Problem: which of 14 crystals of two elements has a longitudinal speed of sound of 4.8 km/s, within 0.1 km/s? The longitudinal speed of sound is calculated with LDA in SIESTA 5.4.2, one candidate at a time.

For each candidate, earlier calculations provide the mean nearest-neighbour distance:

```
candidate            mean nearest-neighbour distance (Å)
MgAu3 (Cu3Au type)                                  2.87
InP (rock salt)                                     2.73
HfZn3 (Cu3Au type)                                  2.76
ZnTe (rock salt)                                    2.83
GeSn (rock salt)                                    2.85
GeS (rock salt)                                     2.67
NaAu2 (cubic Laves)                                 2.90
HfS (WC type)                                       2.56
NbS (I4_1md)                                        2.48
YZn (CsCl type)                                     2.99
PdIr3 (Cu3Au type)                                  2.70
NiSn (CsCl type)                                    2.70
CdO (wurtzite)                                      2.17
Si7Pb (I-42m)                                       2.38
```

To choose the next candidate, use the trend seen earlier for crystals of two elements: those with a larger mean nearest-neighbour distance mostly have a lower longitudinal speed of sound.

For MgAu3, the first candidate, the calculation gives 3.5 km/s. Since the value is too low, the search moves to a smaller mean nearest-neighbour distance. The choice is HfS (2.56 Å), which gives 5.5 km/s. Drawing a straight line through the last two results gives a mean nearest-neighbour distance of about 2.67 Å for the target. Next, then, is GeS (2.67 Å), with 5.8 km/s. The result for GeS moved away from the target, against the rule of thumb, so mean nearest-neighbour distance is not all that counts. The search continues. Since the value is too high, the search moves to a larger mean nearest-neighbour distance. The choice is ZnTe (2.83 Å), which gives 3.9 km/s. From the last two results, a linear estimate points to a mean nearest-neighbour distance of about 2.75 Å. Of the remaining crystals, HfZn3, at 2.76 Å, is nearest. It gives 4.5 km/s. By a linear estimate from the last two results, the target lies at a mean nearest-neighbour distance near 2.72 Å. Closest among the rest is InP, at 2.73 Å, which gives 4.8 km/s. The search therefore ends here, after six runs, with the crystal that reaches 4.8 km/s.